# Searching point defects in crystals that contain magnesium for a given maximum gap near the Fermi level

Which of 10 point defects in crystals that contain magnesium has a maximum gap near the Fermi level of 1.419 eV, within 0.080 eV? I calculate the maximum gap near the Fermi level with LDA in SIESTA, one candidate at a time.

From earlier calculations I already know the distance to the site's neighbours of each candidate:

```
candidate	crystal structure	defect	mean distance to neighbours (Å)
MgPbSeS	R3m	25% Cl	2.9148
Na2MgZnAs2	P-4m2	Al-doped, −2% biaxial strain in the (001) plane, cell of 24 atoms	2.7721
Mg3SeS2	P3m1	Te-doped, cell of 24 atoms	2.7001
Mg7ZnO8	Cmmm	7.14% Au	2.2639
Mg4GeSnO8	P3m1	Ag-doped, cell of 28 atoms	2.2823
Mg3ZnCd2Se6	Cm	8.33% P	2.4671
MgTiNi2Sb2	I-42d	25% Te	2.7958
MgZnSe2	P3m1	5.56% Sb	2.6823
MgO2	Pa-3	Pb-doped, cell of 48 atoms	2.4175
Mg4TeSe3	P-43m	Sb-doped, cell of 32 atoms	2.7683
```

Earlier results on point defects in crystals that contain magnesium link a larger distance to the site's neighbours to a smaller maximum gap near the Fermi level in most cases, and I rely on that when picking candidates.

1. The first candidate is Ag-doped Mg4GeSnO8. Its maximum gap near the Fermi level comes out as 0.698 eV.
2. The result lies below the target. Next I take Mg7ZnO8 with 7.14% Au, with a smaller distance to the site's neighbours of 2.2639 Å, and obtain 1.364 eV.

So this is the crystal the search was after, and I stop here.